We searched for the strain along [100] under uniaxial stress that brought the density of W2Mo (Fmmm) to 15.98 g/cm³, within 0.02 g/cm³, using PBE calculations in VASP 6.6.1. Runs were limited to -3, -1.5, 0, +1.5 and +3 %, and the answer was sought among these settings only.

Starting at +1.5 %, the calculation returned 15.88 g/cm³. The value at that point was too low. Since stretching a crystal usually lowers its density, the next run used 0 %, which gave 15.99 g/cm³.

That result was close enough to 15.98 g/cm³, so the search stopped after two runs. From interpolation between the runs, the setting for exactly 15.98 g/cm³ was estimated at about +0.14 %.